The biaxial strain in the (0001) plane required for a target in-plane stress of MgTi4O8 (R-3m)

The task is to find the biaxial strain in the (0001) plane at which MgTi4O8 (R-3m) has an in-plane stress of -2.28 GPa, within 0.50 GPa, using MACE-MPA-0 in MACE. Calculations are available only at the following settings: -1.6, -0.8, +0.8 and +1.6 %.

A first run is made at +1.6 %. It gives 4.72 GPa. The value so far is too high. Since more stretching needs more tensile stress, the next run uses +0.8 %, which gives 2.40 GPa.

A straight line through the two latest runs gives about -0.81 %. Rounded to the nearest setting, -0.8 %, the run yields -2.52 GPa. With this value inside the tolerance, the search is complete after three runs.